# Finding the pressure that gives TiCu (P4/nmm) the wanted c-axis product of resistivity and mean free path

The aim here is to find the pressure at which TiCu (P4/nmm) has a c-axis product of resistivity and mean free path of 14.09 ×10⁻¹⁶ Ω m², within 0.03 ×10⁻¹⁶ Ω m². The calculations use PBE in VASP. Runs exist for 0, 2, 4, 6 and 8 GPa and for no other settings.

A first calculation at 0 GPa comes out at 14.15 ×10⁻¹⁶ Ω m². An extreme setting was tried first. The value there is too high. Only one direction is left open. Setting 4 GPa is run next. It yields 13.92 ×10⁻¹⁶ Ω m².

The target lies between the results at 0 GPa and 4 GPa, so the next run is at 2 GPa, in between. It gives 14.00 ×10⁻¹⁶ Ω m². The results for 0 GPa and 2 GPa bracket the target of 14.09 ×10⁻¹⁶ Ω m², and there is no setting between them. Neither is within the tolerance, so the search stops without a match. The nearest result is 14.15 ×10⁻¹⁶ Ω m², from 0 GPa. Connecting the two results by a straight line, the target is met at about 0.8 GPa.